**The substitution energy of point defects in crystals that contain cobalt: looking for a match**

Calculations with PBEsol in the unnamed code are used to identify which of 12 point defects in crystals that contain cobalt reaches a substitution energy of 1.904 eV, within 0.090 eV. The candidates are treated one at a time.

Earlier calculations provide the change in volume per atom of each candidate, as listed below.

| candidate | crystal structure | defect | change in volume (%) |
|---|---|---|---|
| HfCo2 | cubic Laves | Fe-doped, cell of 24 atoms | 0.786 |
| Co3Ni3Pt2 | Pmmm | Mn-doped, cell of 32 atoms | 0.563 |
| FeCo2Ge | Heusler | Si-doped, cell of 32 atoms | −0.669 |
| VCo2Sn | Heusler | Bi-doped, cell of 32 atoms | 0.937 |
| TaCo3 | Cu3Au type | Sc-doped, cell of 32 atoms | 0.282 |
| V7Co | Im-3m | Mo-doped, cell of 32 atoms | 0.636 |
| TiCo2 | cubic Laves | Ni-doped, cell of 24 atoms | 0.193 |
| In2CoAu2 | P3m1 | Li-doped, cell of 30 atoms | −0.774 |
| ScZr3Co8 | R3m | Lu-doped, cell of 48 atoms | 0.419 |
| CoCuSi2 | Pmc2_1 | Pd-doped, cell of 32 atoms | 1.831 |
| TaNbCo8Mo2 | P3m1 | Cr-doped, cell of 36 atoms | −0.407 |
| Co2NiSi6 | P-3m1 | Sb-doped, cell of 36 atoms | 2.400 |

For point defects in crystals that contain cobalt, earlier work suggests a general tendency: where the change in volume per atom is larger, the substitution energy is mostly higher as well. The search makes use of this.

1. The search starts with Cr-doped TaNbCo8Mo2, which gives 0.598 eV.
2. With the value below the target, Bi-doped VCo2Sn is chosen for its larger change in volume per atom of 0.937 %. Its result is 1.782 eV.
3. Since the value is too low, the next candidate should have a larger change in volume per atom. Pd-doped CoCuSi2, with 1.831 %, gives 0.448 eV.
4. Contrary to expectation, Pd-doped CoCuSi2 lies further from the target. The change in volume per atom alone does not decide the outcome, and the search goes on. With the value below the target, Sb-doped Co2NiSi6 is chosen for its larger change in volume per atom of 2.400 %. Its result is 1.847 eV.

This is the crystal the search was meant to find, and it took four runs to reach it.